**Mean nearest-neighbour distance across crystals of space group C2/m that contain oxygen**

The aim is a mean nearest-neighbour distance of 1.952 Å, within 0.010 Å, among 11 crystals of space group C2/m that contain oxygen. Each candidate gets its own r2SCAN calculation in the unnamed code.

Already available for every candidate is the mean atomic mass, listed here.

| candidate | mean atomic mass (u) |
|---|---|
| Sc2Si2O7 | 23.5 |
| La2GaAg3O6 | 63.9 |
| Cd2Sb2O7 | 52.8 |
| Zn3SnO4 | 47.4 |
| ZrHfO4 | 55.6 |
| Bi4PIO4 | 105.8 |
| Li3Ag5O4 | 52.0 |
| Sc2Sn2O7 | 39.9 |
| WSiGe2O8 | 40.4 |
| Al2Ga2SnO8 | 33.9 |
| Ba2LaTaO6 | 69.1 |

Guiding the choice: in earlier results for crystals of space group C2/m that contain oxygen, those with a higher mean atomic mass mostly had a larger mean nearest-neighbour distance.

Starting with WSiGe2O8, the result is 1.843 Å. Too low. Next is Cd2Sb2O7, which has a higher mean atomic mass (52.8 u), giving 1.952 Å. Close enough to 1.952 Å. This crystal is the one, found after two runs.